We look for the pressure that gives FeRuBi2O6 (C2/m) a lattice parameter a of 5.8646 Å, within 0.0050 Å. Each run is a MACE-MPA-0 calculation in MACE. Runs were possible at a fixed set of settings only. These were 0, 1.5, 3 and 4.5 GPa.

A first calculation at 0 GPa gives 5.9117 Å.

The current value is too high. Here the physics helps, since pressure usually shortens the lattice parameters. The next setting is therefore 1.5 GPa. It gives 5.8678 Å.

That meets the target of 5.8646 Å, so the search is over.